Target: an in-plane stress of -1.65 GPa for SnS (Pnma), within 0.20 GPa. Setting varied: biaxial strain in the (100) plane. Method: rVV10 in Quantum ESPRESSO 7.5. The data set covers -2.4, -1.2, +1.2 and +2.4 % and no other settings.

We start at -1.2 %. This gives -1.06 GPa. The current value is too high. The next setting is -2.4 %, because more stretching needs more tensile stress. The result is -2.25 GPa. The search ends without a match. The target, -1.65 GPa, falls between the results for -2.4 % and -1.2 %. These are neighbouring settings, but neither is close enough. -1.2 % comes closest, at -1.06 GPa. Linear interpolation puts the target near -1.8 %.